# Searching films that contain silicon for a chosen work function

The question was which of 14 films that contain silicon reaches a work function of 3.920 eV within 0.050 eV, and we answered it by calculating one candidate at a time with r2SCAN+D3(BJ) in the unnamed plane-wave code.

Earlier calculations provide the mean nearest-neighbour distance for the candidates, as summarised in the table.

<table>
<tr><th>candidate</th><th>crystal structure</th><th>film</th><th>mean nearest-neighbour distance (Å)</th></tr>
<tr><td>SrSi2(001)</td><td>P4_132</td><td>4.9 Å</td><td>2.607</td></tr>
<tr><td>MoSi2(11-20)</td><td>P6_222</td><td>8.4 Å</td><td>2.509</td></tr>
<tr><td>MgSc2Cu3Si3(10-10)</td><td>–</td><td>11 Å, Mg at the surface</td><td>2.529</td></tr>
<tr><td>TaSiGe(001)</td><td>–</td><td>8 Å, Ge at the surface</td><td>2.645</td></tr>
<tr><td>SiC(100)</td><td>C2/m</td><td>5.0 Å</td><td>1.684</td></tr>
<tr><td>ScCuSi(10-10)</td><td>–</td><td>11 Å, Sc at the surface</td><td>2.534</td></tr>
<tr><td>TaAlSi(001)</td><td>–</td><td>8 Å, Al at the surface</td><td>2.664</td></tr>
<tr><td>TaSi2(001)</td><td>–</td><td>8 Å, Si at the surface</td><td>2.535</td></tr>
<tr><td>W2MoSi6(001)</td><td>C222</td><td>13.2 Å</td><td>2.491</td></tr>
<tr><td>VSi2(0001)</td><td>P6_422</td><td>6.4 Å</td><td>2.470</td></tr>
<tr><td>WSi2(0001)</td><td>P6_422</td><td>11.1 Å</td><td>2.490</td></tr>
<tr><td>TiSi2(100)</td><td>Fddd</td><td>9.5 Å</td><td>2.462</td></tr>
<tr><td>Sc2CdCu3Si3(10-10)</td><td>–</td><td>11 Å, Cd at the surface</td><td>2.526</td></tr>
<tr><td>Zr3Si(110)</td><td>P4_2/n</td><td>7.7 Å</td><td>2.754</td></tr>
</table>

For films that contain silicon, earlier results show a smaller work function mostly where the mean nearest-neighbour distance is larger, so this trend guides the search.

The first candidate is ScCuSi(10-10), whose work function comes out as 3.131 eV. As this falls short of the target, we moved to TiSi2(100), a crystal with a smaller mean nearest-neighbour distance (2.462 Å), which gives 3.953 eV. With this the target of 3.920 eV is met within the tolerance, and this crystal is the answer.